For TaWN2 (Pmm2), the biaxial strain in the (100) plane is sought at which the volume per atom comes to 9.987 Å³ (within 0.050 Å³). Calculations with rev-vdW-DF2 in CP2K 2026.2 were used for this. Runs can only be performed at the following settings: -3, -1.5, 0, +1.5 and +3 %.

At 0 %, a value of 10.458 Å³ is obtained. The value so far is too high. Since stretching a crystal usually gives it more volume, the next run uses −3 %, which gives 9.993 Å³. The result is close enough to the target of 9.987 Å³, and two runs were needed in total.